For TaNbCo6 (P4/mmm), we look for the strain along [001] under uniaxial stress at which the density of states near the Fermi level comes to 1.007 states/eV per atom, allowing 0.006 states/eV per atom either way. We use PBEsol in GPAW with local orbitals for each calculation. We can only run the calculations at the following settings: 0, +1.5, +3 and +4.5 %. Values in between are not available.

We start at 0 % and get 0.980 states/eV per atom. Here is what we know so far: the first run used the end of the range, and its value is too low. The remaining settings all lie on one side of it. Trying +1.5 % next, we get 1.004 states/eV per atom. Good, that lies within the tolerance of the target value. The search ends here.